## Sheets that contain indium: a search by minimum direct gap

The candidates are 13 sheets that contain indium. The goal is a minimum direct gap of 1.19 eV, within 0.05 eV. We calculate the minimum direct gap of one candidate after another, with PBE+D3(BJ) in GPAW 26.7.0. Earlier calculations give the mean nearest-neighbour distance of each candidate. The table lists them.

| candidate | form | mean nearest-neighbour distance (Å) |
|---|---|---|
| In2TeSe | 3 layers | 2.747 |
| ScInS3 | single layer | 2.506 |
| InSe | parallel, Se over Se | 2.655 |
| AlInS3 | 3 layers | 2.398 |
| InSbTeSe2 | single layer | 2.844 |
| InBrO | single layer | 2.330 |
| GaInTe2 | parallel, Te over Te | 2.690 |
| Ga3InSe4 | 2 layers | 2.497 |
| In6Te2Se3S | single layer | 2.660 |
| GaInTeSe | parallel, Te over In | 2.643 |
| In2SeS | parallel, Se over S | 2.593 |
| Ga3InSe2S2 | single layer | 2.421 |
| InS | parallel, S over a hollow | 2.530 |

We choose by mean nearest-neighbour distance. For sheets that contain indium, a larger mean nearest-neighbour distance has mostly gone with a smaller minimum direct gap. The calculation for In2SeS comes first. It gives a minimum direct gap of 1.38 eV. Too high. Next is InSe, whose mean nearest-neighbour distance is larger (2.655 Å). The result is 1.32 eV. The last two results give a straight line. The target lies at a mean nearest-neighbour distance of about 2.789 Å. Of the candidates left, In2TeSe is closest (2.747 Å). It gives 0.64 eV. A linear estimate from the last two results gives a mean nearest-neighbour distance of about 2.673 Å. The closest remaining candidate is In6Te2Se3S (2.660 Å). Its result is 1.59 eV. A straight line through the last two results puts the target at a mean nearest-neighbour distance of about 2.697 Å. Of those left, GaInTe2 comes nearest, with 2.690 Å. It gives 1.19 eV. The result meets 1.19 eV. This is the crystal we sought, found after five runs.